The aim is to find the biaxial strain in the (010) plane at which YScAlN3 (Imm2) reaches a volume per atom of 11.294 Å³, to within 0.020 Å³. We use PBEsol calculations, run in VASP 6.6.1. The settings we can compute are limited to -3, -2, -1 and 0 %.

The starting point is 0 %, with a result of 11.445 Å³. So far the result is too high. We know that stretching a crystal usually gives it more volume, and that points the search toward -2 %. The run with -2 % gave 11.153 Å³. A straight line through the last two runs reaches the target at about -1.0 %. The nearest available setting is -1 %, which gives 11.298 Å³. With that, the result is within the tolerance and the search is done.